You wanted to know which of the 11 crystals of three elements has a Young's modulus of 578 GPa, within 9 GPa. Since the Young's modulus has to be calculated for one candidate at a time, I ran them one after another with PBE in VASP.

Earlier calculations give the volume per atom for every candidate, and I have collected these in the following table.

| candidate | volume per atom (Å³) |
|---|---|
| NaNbO3 (R3c) | 12.335 |
| Ta2AsP (Imm2) | 16.753 |
| AlIn2N3 (P-3m1) | 11.489 |
| MgTiO3 (R3c) | 10.486 |
| Zn2TeSe (P-4m2) | 26.488 |
| HfVSi2 (Pmmm) | 15.327 |
| Al4As3P (R3m) | 22.845 |
| Li3TlTe3 (Pm-3m) | 31.215 |
| ScTlTe2 (R-3m) | 32.166 |
| WMoN2 (Pnnm) | 10.155 |
| Hf2In2O7 (C2/m) | 15.527 |

For crystals of three elements, earlier results show the volume per atom and Young's modulus mostly move in opposite directions: where the volume per atom is larger, the Young's modulus is mostly lower. That guided the choice. My first choice was ScTlTe2, and its Young's modulus turned out to be 50 GPa. The value fell short, so I went on to WMoN2, whose volume per atom of 10.155 Å³ is smaller. It came out at 574 GPa. That makes this crystal the one being looked for, and the search stops here.